Biaxial strain in the (001) plane needed for a given volume per atom in BaWO4 (I4_1/a)

We look for the biaxial strain in the (001) plane that brings the volume per atom of BaWO4 (I4_1/a) to 17.63 Å³, within 0.03 Å³, using PET-OMat-S calculations in UPET 0.3.1. The accessible settings are limited to -2.25, -1.5, -0.75 and 0 %.

Starting at 0 %, the result is 17.68 Å³. So far the value is too high, and stretching a crystal usually gives it more volume. Hence the next run uses -0.75 %. Result: 17.55 Å³. Neither -0.75 % nor 0 %, which are neighbours, gives a result within the tolerance of the target, although 17.63 Å³ lies between their results. The best is 0 % at 17.68 Å³. Interpolating linearly gives about -0.29 % for the target.